## The biaxial strain in the (001) plane at which TiO2 (Fd-3m) reaches a set strain normal to the plane

Runs with Buckingham in LAMMPS are used to find the biaxial strain in the (001) plane at which TiO2 (Fd-3m) reaches a strain normal to the plane of 4.042 %. A deviation of up to 0.400 % is accepted. Calculations are available only at -2.4, -1.2, +1.2 and +2.4 %.

The starting point is +2.4 %. There the value is -4.343 %. A result that is too low calls for a change of setting. The change is chosen because a crystal that is stretched in a plane usually gets thinner across it. -1.2 % is taken next. It yields 2.099 %.

A linear estimate from the last two runs puts the target near -2.3 %. The closest setting that can be used is -2.4 %. The run there gives 4.130 %. The target of 4.042 % is reached within the tolerance. The search ends after three runs.